## Searching crystals that contain hydrogen for a target elastic constant C11

The question is which of 9 crystals that contain hydrogen has an elastic constant C11 of 25.2 GPa, within 3.0 GPa. The elastic constant C11 is calculated with WC in SIESTA 5.4.2, one candidate at a time. For each candidate, the mean nearest-neighbour distance is known from earlier calculations and appears in the following table.

```json
[
  {"candidate": "Li4AsH", "structure": "I4_1/a", "mean nearest-neighbour distance (Å)": 1.97},
  {"candidate": "KH", "structure": "rock salt", "mean nearest-neighbour distance (Å)": 2.81},
  {"candidate": "NaH", "structure": "rock salt", "mean nearest-neighbour distance (Å)": 2.41},
  {"candidate": "LiH", "structure": "rock salt", "mean nearest-neighbour distance (Å)": 2.00},
  {"candidate": "LaH2F", "structure": "P6/mmm", "mean nearest-neighbour distance (Å)": 2.35},
  {"candidate": "BaPbH6", "structure": "R-3m", "mean nearest-neighbour distance (Å)": 2.05},
  {"candidate": "NbH2", "structure": "fluorite", "mean nearest-neighbour distance (Å)": 1.96},
  {"candidate": "RbH", "structure": "rock salt", "mean nearest-neighbour distance (Å)": 2.97},
  {"candidate": "CsH", "structure": "rock salt", "mean nearest-neighbour distance (Å)": 3.13}
]
```

For crystals that contain hydrogen, earlier results link a larger mean nearest-neighbour distance with a lower elastic constant C11 in most cases, which indicates where to look next. The first candidate is NaH, with an elastic constant C11 of 46.8 GPa. Since the result exceeds the target, the next choice is KH, whose mean nearest-neighbour distance of 2.81 Å is larger. It yields 31.4 GPa. A linear estimate from the last two results places the target near a mean nearest-neighbour distance of 2.97 Å. The closest remaining candidate is RbH (2.97 Å), which yields 25.0 GPa. This is the crystal that matches 25.2 GPa, found after three runs.